Calculations with PBE+rVV10L in VASP 6.6.1 are used to determine the pressure at which Co4Si3Ge (R3) has a lattice parameter c of 7.73 Å, to within 0.01 Å. It should be kept in mind that the calculations were restricted to 0, 2.5, 5 and 7.5 GPa.

Starting at 7.5 GPa, the result is 7.70 Å.

The current value is too low, and the physics offers a clear guide here: pressure usually shortens the lattice parameters. Following this, the search turns to 5 GPa, where the value is 7.73 Å.

That result is close enough to the target, so no further runs are needed. In total the search took two runs.